The task: find the share of S replaced by Se at which PtS (P4_2/m) has a density of 11.614 g/cm³, give or take 0.020 g/cm³. Calculations with PBEsol, run in VASP, will answer it. You cannot pick any value you like here. Runs are possible at 0, 12.5, 50, 75 and 100 %, and at no other settings.

As a first run, we take 0 %. This gives 11.221 g/cm³. Because we started at an extreme setting and the result was too low, there is only one direction left to go. Next comes 12.5 %, which gives 11.296 g/cm³. A straight line through the last two runs reaches the target at about 66 %. The nearest available setting is 75 %, which gives 11.611 g/cm³. Since this lies within the tolerance, no further runs are needed.